Suppose we need Cd3TeC (Pmmm) with a lattice parameter c of 6.905 Å, within 0.009 Å. Which pressure achieves this? Calculations with PBE in VASP 6.6.1 will tell. Calculations are available only at the following settings: 0, 1, 2 and 4 GPa.

We begin at 2 GPa and obtain 6.985 Å. So far the result is too high. We know that pressure usually shortens the lattice parameters. Following that, the next run uses 4 GPa and yields 6.906 Å. That value lies close enough to the target of 6.905 Å, and the search stops after two runs.